Our goal here is a density of 7.559 g/cm³ for WMoSe2S2 (P3m1), within 0.007 g/cm³. We vary the strain along [11-20] under uniaxial stress and calculate each setting with PBE+D3(BJ) in VASP. Here the calculations cover -1, 0, +1 and +2 % and no other settings.

We start at 0 % and get 7.512 g/cm³.
Right now we are too low. Here the physics helps: stretching a crystal usually lowers its density. That points us to -1 %, which gives 7.562 g/cm³.
That falls inside the tolerance around the target, and we are done after two runs.
An interpolation between the runs gives about -0.94 % for exactly 7.559 g/cm³.